Finding the share of Ta replaced by Nb that gives K3Ta3B2O12 (P-62m) a chosen formation energy

This search asks which share of Ta replaced by Nb gives K3Ta3B2O12 (P-62m) a formation energy of −2.83 eV/atom, with a tolerance of 0.01 eV/atom. The answer comes from a series of calculations with r2SCAN in VASP. Only 0, 33.3, 66.7 and 100 % are available as settings for the runs, and any answer must be chosen from among them.

A first run at 33.3 % gives us −2.86 eV/atom. This is too low, but from a single run we cannot yet tell which way to go, so we make a second run at 100 %. It gives −2.79 eV/atom. From a linear estimate based on the latest two runs, the target should be reached at about 62 %. We choose 66.7 % as the nearest setting and obtain −2.83 eV/atom. The result lies within the tolerance, which means the search is finished. Reaching −2.83 eV/atom took three runs.